Which of the crystals that contain silicon has the wanted elastic constant C12

Goal: among 8 crystals that contain silicon, find one whose elastic constant C12 is 140.7 GPa within 5.0 GPa. Calculations use r2SCAN+D3(BJ) in the unnamed code, one crystal at a time.

Here is the formation energy of each candidate, taken from earlier calculations.

| candidate | formation energy (eV/atom) |
|---|---|
| ScSiTe3 (P-31m) | -0.81 |
| MoSiSn (P3_212) | 0.01 |
| Mg2TiSiO6 (R3) | -3.12 |
| ScSiSe3 (P-31m) | -1.23 |
| Ba2TiSiO6 (Fm-3m) | -3.19 |
| TiCd2SiO6 (Fm-3m) | -2.31 |
| Mg2HfSiO6 (R3) | -3.19 |
| ScSiS3 (P-31m) | -1.48 |

For crystals that contain silicon, those with a higher formation energy mostly have a lower elastic constant C12. We use this to choose the next candidate. First candidate: ScSiSe3, with 25.1 GPa. Since the result is too low, the next candidate has a lower formation energy: Ba2TiSiO6, at -3.19 eV/atom, giving 143.1 GPa. This is the crystal we wanted. We stop here.